The task is to find which of 11 crystals that contain iron has a net spin moment per atom of 1.0 μB, within 0.1 μB. The net spin moment per atom is calculated for one candidate at a time, with optB88-vdW in SIESTA. Each candidate has already had its volume per atom calculated, and these earlier results are summarised below.

```
candidate           volume per atom (Å³)
FeClO (Pmmn)                       16.27
FeNi (P4/mmm)                      11.18
FeCo2Ni (P4/mmm)                   11.04
YFe2ReSi2 (Cmmm)                   15.07
ZnFe (CsCl type)                   12.28
Fe3Co3Ni2 (Pmmm)                   11.16
Ti2FeS4 (spinel)                   18.19
FePS3 (C2/m)                       19.66
FeGe (P6/mmm)                      14.56
FePt3 (Cu3Au type)                 15.07
Mn2FeNi (P4/mmm)                   11.74
```

For crystals that contain iron, earlier results indicate that the volume per atom and the net spin moment per atom mostly move in opposite directions, with a larger volume per atom going with a smaller net spin moment per atom. We let this guide the search.

Beginning with FeNi, we find a net spin moment per atom of 1.6 μB.

The value is too high. A larger volume per atom should help, so we take FeGe, whose volume per atom is 14.56 Å³, and obtain 0.7 μB.

As this falls short, the next choice is ZnFe, whose volume per atom of 12.28 Å³ is smaller, and its result is 1.0 μB.

We have therefore found the crystal in question and can stop here.